Searching crystals with the zinc-blende structure for a given maximum zone-centre phonon frequency without LO shift

The task is to find, among 16 crystals with the zinc-blende structure, a crystal whose maximum zone-centre phonon frequency without LO shift is 392 cm⁻¹ to within 20 cm⁻¹. I run PBE calculations in CP2K 2026.2 for one candidate after another.

The following table lists the bulk modulus for every candidate, as known from earlier calculations.

| candidate | bulk modulus (GPa) |
|---|---|
| GeC | 169.26 |
| ZnS | 69.72 |
| TaC | 226.88 |
| CdO | 91.56 |
| BAs | 128.42 |
| WC | 265.77 |
| InN | 120.14 |
| SiGe | 73.56 |
| AlAs | 66.70 |
| SiSn | 53.53 |
| ZrC | 146.84 |
| NbN | 226.79 |
| ZnSe | 56.82 |
| MgTe | 32.63 |
| BN | 366.12 |
| AlP | 81.78 |

For crystals with the zinc-blende structure, earlier results suggest that the maximum zone-centre phonon frequency without LO shift is mostly higher where the bulk modulus is higher. I let this guide the search. For BN, the first crystal I calculate, the result is 1035 cm⁻¹. The result lies above the target. Next I take AlP, with a lower bulk modulus of 81.78 GPa, and obtain 430 cm⁻¹. Fitting a straight line through the two latest results, I estimate a bulk modulus of about 63.92 GPa. No remaining crystal is closer than AlAs, with 66.70 GPa, which gives 349 cm⁻¹. The value falls short of the target, so I move to SiGe, whose bulk modulus of 73.56 GPa is higher. The calculation gives 399 cm⁻¹. I have found a match: SiGe gives 399 cm⁻¹, which meets the target. This took four runs.